Out of 10 crystals that contain strontium, which one comes to a longitudinal speed of sound of 4.1 km/s, within 0.1 km/s? We check the candidates one after another with PBEsol in the unnamed code. From previous calculations, the candidates have these values of mean nearest-neighbour distance:

```
candidate    structure  mean nearest-neighbour distance (Å)
SrGa2Ge2O8         P-3                                 1.81
BaSrCu2S2F2       P4mm                                 2.43
SrRhGe3           I4mm                                 2.59
SrCaTa2O6       P4/mmm                                 2.16
SrPb3O4          Pm-3m                                 2.58
Sr3ZrTiRuO9       P3m1                                 2.12
Sr4GeSnO8         C2/m                                 2.08
BaSrTiNbO6        Pmmm                                 2.16
SrCaZr2O6        Fm-3m                                 2.23
Sr5TeSe4          I4/m                                 3.08
```

The choice is guided by a pattern seen earlier in crystals that contain strontium. Those whose mean nearest-neighbour distance is larger mostly have a lower longitudinal speed of sound.

The first candidate is BaSrTiNbO6, with a longitudinal speed of sound of 7.3 km/s. The result is above the target, so we turn to a crystal with a larger mean nearest-neighbour distance, namely Sr5TeSe4 (3.08 Å), which gives 4.1 km/s. So this is the crystal we set out to find, and it took two runs to get there.